### Screening of crystals that contain titanium for a chosen density

Here the question is which of 12 crystals that contain titanium reaches a density of 4.7 g/cm³ within 0.2 g/cm³, answered by calculating one candidate at a time with PBEsol in VASP.

The mean atomic mass is already known for every candidate and is listed below.

```
candidate           mean atomic mass (u)
TiSi (P-6m2)                        38.0
TiAl2 (Cmmm)                        33.9
TiAl5 (P4/mmm)                      30.5
TiB (CsCl type)                     29.3
TiSi3 (Cu3Au type)                  33.0
Ti3Ta (Cu3Au type)                  81.1
TiSb2 (I4/mcm)                      97.1
BaTiO3 (P4/mmm)                     46.6
Ti3Al (Fm-3m)                       42.6
TiNi (P2_1/m)                       53.3
TiB (zinc blende)                   29.3
TiH (P4_2/mmc)                      24.4
```

Earlier results for crystals that contain titanium show that those with a higher mean atomic mass mostly have a higher density. This trend guided the choice of candidates.

First in line is TiNi, yielding 6.7 g/cm³. As the value is above the target, TiH is chosen next for its lower mean atomic mass of 24.4 u, and it gives 4.2 g/cm³. From a straight line through the two most recent results, the target corresponds to a mean atomic mass of roughly 30.2 u. The nearest remaining candidate, TiAl5 (30.5 u), gives 3.1 g/cm³. The result for TiAl5 moved away from the target, contrary to the rule of thumb, so the mean atomic mass is evidently not all that counts. Since the value is below the target, the next choice is BaTiO3, whose mean atomic mass is higher at 46.6 u. The result is 4.8 g/cm³. This crystal is therefore the one sought, and the search ends here.